This part looks for a crystal among 10 crystals of 5 elements whose band gap is 0.450 eV, with a tolerance of 0.100 eV. Candidates are calculated one after the other with PW91, using GPAW. Before these calculations, the crystal structures were relaxed with PBE, which is another method. The following table gives the mean atomic mass of all candidates, which is known beforehand.

| candidate | structure | mean atomic mass (u) |
|---|---|---|
| Ga5SbAsPN2 | Cm | 60 |
| Li2Pd4BiAsO8 | P4mm | 53 |
| Pd4BiAs2PBr4 | P1 | 95 |
| SrZrTiPbO6 | Pmm2 | 53 |
| BaYCuAgO5 | P4mm | 53 |
| CaYCuAgO5 | P4mm | 42 |
| Zr4HfTi2NbSi8 | Pm | 60 |
| BaSr2MgSi2O8 | P-3m1 | 37 |
| SrZrTiPbO6 | Pm | 53 |
| Mg3ZnGe2Sn2N8 | P1 | 40 |

For crystals of 5 elements, previous calculations suggest that a higher mean atomic mass usually goes together with a smaller value of the band gap. The search made use of this trend.

1. BaSr2MgSi2O8 is calculated first, with a result of 4.834 eV.
2. Since the result is above the target, a crystal with a higher mean atomic mass is chosen next. This is Pd4BiAs2PBr4, whose mean atomic mass is 95 u, and it gives 0.000 eV.
3. Since the result is below the target, a crystal with a lower mean atomic mass is chosen next. This is Zr4HfTi2NbSi8, whose mean atomic mass is 60 u, and it gives 0.000 eV.
4. This is too low, so the next candidate has a lower mean atomic mass: Li2Pd4BiAsO8, with 53 u. It gives 0.474 eV.

The result is within the tolerance, which means this crystal is the answer, found after four runs.